This search looks for the biaxial strain in the (001) plane that gives TaCo3Ru3W (P4mm) a mean nearest-neighbour distance of 2.5881 Å, allowing 0.0010 Å. All runs are done in UPET with PET-MAD-S 1.6. Only the settings -1.5, -0.75, 0, +0.75 and +1.5 % are accessible to the calculations.

At -0.75 %, the first calculation yields 2.5817 Å. The current value is too low. Since stretching a crystal usually moves its atoms apart, the next run moves to 0 %, which gives 2.5882 Å.

With this result inside the tolerance of the target, the search is complete. Interpolated between the calculated points, exactly 2.5881 Å lies at about -0.012 %.